The task is to determine the biaxial strain in the (001) plane that brings the strain normal to the plane of YNiBi (half-Heusler) to 1.6 %, allowing a deviation of 0.1 %. Each run is a PBEsol calculation in GPAW 26.7.0. Consider only -3, -1.5, +1.5 and +3 %, since runs at any other setting are not possible here.

A first calculation at +1.5 % gives -0.7 %.

The value so far is too low. Since a crystal that is stretched in a plane usually gets thinner across it, the next setting is -3 %. It gives 1.5 %.

This meets the target of 1.6 % within the tolerance. The search ends after two runs.